For 9 crystals of space group I2_12_12_1, the question is which one reaches an effective electron mass of 0.161 mₑ within 0.020 mₑ. One candidate after another is calculated with PBE, using VASP 6.6.1. Known from earlier calculations, the band gap of the candidates is as follows.

| candidate | band gap (eV) |
|---|---|
| GeSeS | 1.8 |
| AlGaSbAs | 0.5 |
| SiTeS | 1.2 |
| AlAgSeS | 1.5 |
| LiInTeSe | 1.4 |
| AlCuAsBr | 1.1 |
| MgGeAsP | 1.0 |
| AlGaSbP | 0.4 |
| GaCuPCl | 0.9 |

Guided by earlier results for crystals of space group I2_12_12_1, in which a larger band gap mostly came with a larger effective electron mass, the search picks its candidates accordingly. The first candidate is MgGeAsP, with a calculated effective electron mass of 0.106 mₑ. This is too low, so a crystal with a larger band gap comes next: AlCuAsBr, whose band gap is 1.1 eV. It gives 0.174 mₑ. That crystal meets the target of 0.161 mₑ, and the search stops here.